Target: basal-plane lattice thermal conductivity at 300 K of TiSi2C3 (I-4m2) at 122.11 W/(m K) ± 0.30 W/(m K). Variable: biaxial strain in the (001) plane. Method PBEsol, program Quantum ESPRESSO 7.5. Runs are available only at -1, -0.5, 0, +0.5 and +1 %.

The first calculation, at 0 %, gives 126.95 W/(m K).

High by more than the tolerance. Second point at +0.5 %: 128.13 W/(m K).

Wrong way. Try -0.5 %: 125.21 W/(m K).

A line through the last two results gives about -1.56 %. Nearest setting is -1 %, result 122.24 W/(m K).

That meets the tolerance. No further runs needed.